**Finding the biaxial strain in the (0001) plane that gives GaP (R-3m) a chosen minimum direct gap**

We want the minimum direct gap of GaP (R-3m) to come to 1.01 eV, within 0.02 eV, and ask which biaxial strain in the (0001) plane achieves this. The answer comes from PBEsol calculations in Quantum ESPRESSO. The choice is restricted to 0, +1.2, +2.4 and +3.6 %, since these are the only settings at which a run can be made.

At 0 %, the starting point, the result is 1.15 eV. Starting at an end of the range gave a value that was too high. That leaves a single direction to search in, and the next choice is +2.4 %. It yields 0.87 eV. A straight line through the last two runs reaches the target at about +1.2 %. The nearest setting available is +1.2 %, which gives 1.00 eV. We have our answer: +1.2 %, giving 1.00 eV. It took three runs to get there.